Target volume per atom among crystals that contain manganese

The search covers 9 crystals that contain manganese, with a target volume per atom of 10.1 Å³ and a tolerance of 0.3 Å³. The volume per atom of one candidate at a time is calculated with SevenNet-l3i5 in SevenNet.

The mean atomic mass of each candidate is already known and is listed below.

```json
[
  {"candidate": "MnPtSi (half-Heusler)", "mean atomic mass (u)": 93},
  {"candidate": "MnFe2Co5Pd4 (Pmm2)", "mean atomic mass (u)": 74},
  {"candidate": "V3Mn3Sn2 (Amm2)", "mean atomic mass (u)": 69},
  {"candidate": "MnNi2 (I4/mmm)", "mean atomic mass (u)": 57},
  {"candidate": "Mn2RuGe (F-43m)", "mean atomic mass (u)": 71},
  {"candidate": "MnO2 (P4_2nm)", "mean atomic mass (u)": 29},
  {"candidate": "LiDy4MnCd2 (R-3m)", "mean atomic mass (u)": 117},
  {"candidate": "MnAg2N2 (P-3m1)", "mean atomic mass (u)": 60},
  {"candidate": "MnIr (P4/mmm)", "mean atomic mass (u)": 124}
]
```

Among crystals that contain manganese, those with a higher mean atomic mass have mostly had a larger volume per atom in earlier results, and the search uses this as a guide. The search starts with MnFe2Co5Pd4, which gives 12.9 Å³. Too high. Moving to a lower mean atomic mass, the next candidate is MnNi2 (57 u), with a result of 10.6 Å³. This is above the target, so the next candidate has a lower mean atomic mass: MnO2, with a mean atomic mass of 29 u. It gives 9.7 Å³. The search ends without a match. From the results so far and the rule that guided the search, the wanted crystal should have a mean atomic mass between 29 u and 57 u, but none of the untried candidates lies in that interval. The closest result was that of MnO2, at 9.7 Å³.